Searching crystals of space group P6/mmm for a target minimum optical phonon frequency

The question is which of 8 crystals of space group P6/mmm has a minimum optical phonon frequency of 345.42 cm⁻¹ within 10.00 cm⁻¹. To answer it, we calculate the minimum optical phonon frequency with LDA in VASP 6.6.1, taking the candidates one by one. Before starting, we list the bulk modulus of each candidate, which is known from earlier calculations.

```
candidate	bulk modulus (GPa)
BaLi5	13.4
NbB2	314.4
In2Ni3Au	141.3
AlB2	199.7
RbC8	115.2
MgB2	161.4
HfB2	277.8
MgTiB4	202.7
```

Since earlier results for crystals of space group P6/mmm mostly pair a higher bulk modulus with a higher minimum optical phonon frequency, we can use the bulk modulus to steer the search among these candidates.

For the first candidate, BaLi5, the minimum optical phonon frequency comes to 70.78 cm⁻¹. Since the value is too low, the search turns to a higher bulk modulus, choosing MgB2 (161.4 GPa). It gives 347.67 cm⁻¹. That falls within the tolerance, so the search ends here with this crystal after two runs.